At what strain along [11-20] under uniaxial stress does WSe2 (P6_3/mmc) have a density of 9.41 g/cm³, within 0.01 g/cm³? CHGNet 0.3.0+D3(BJ) runs in the chgnet package are used to find out. At 0, +1, +2 and +3 % a run is possible, and at no other setting.

The first run, at 0 %, gives 9.44 g/cm³. The value so far is too high. Since stretching a crystal usually lowers its density, the next setting is +1 %. It gives 9.41 g/cm³. This lies within the tolerance. Done in two runs.